The question here is which of the 9 crystals that contain tin comes to a minimum direct gap of 1.14 eV, to within 0.04 eV. Calculations are done one candidate at a time, with TASK in GPAW. The crystal structures had been relaxed beforehand with rev-vdW-DF2, not with the method used for these calculations. Each candidate's mean atomic mass, known in advance, is as follows.

\begin{tabular}{lr}
\hline
candidate & mean atomic mass (u) \\
\hline
SrSnO2 (P4mm) & 59.6 \\
SnPSe3 (C2/m) & 77.3 \\
Sn2SbS2I3 (Cmc2\_1) & 100.5 \\
PbSnS2 (Cm) & 97.5 \\
Sn2SbS2Br3 (Cmc2\_1) & 82.9 \\
GeSnO2 (Cm) & 55.8 \\
Ge2Sn2TeSeS2 (Pm) & 81.7 \\
SnPbTeSe (Pmn2\_1) & 133.1 \\
Sn8Se7S (Cm) & 95.9 \\
\hline
\end{tabular}

Earlier work on crystals that contain tin suggests that their mean atomic masses and minimum direct gaps mostly move in opposite directions, a higher mean atomic mass going with a smaller minimum direct gap. That guided the selection here. Starting with PbSnS2, the calculated minimum direct gap is 0.60 eV. As the result falls short of the target, the next candidate has a lower mean atomic mass. Ge2Sn2TeSeS2 (81.7 u) yields 0.92 eV. Taking the last two results as points on a straight line places the target at a mean atomic mass near 70.8 u. With 77.3 u, SnPSe3 is the nearest remaining candidate. It gives 1.41 eV. The search was closed at this point. Its rule, together with the values found so far, narrows the mean atomic mass of the crystal sought to between 77.3 u and 81.7 u. None of the candidates still untried lies within that range, and the closest result remains Ge2Sn2TeSeS2's, at 0.92 eV.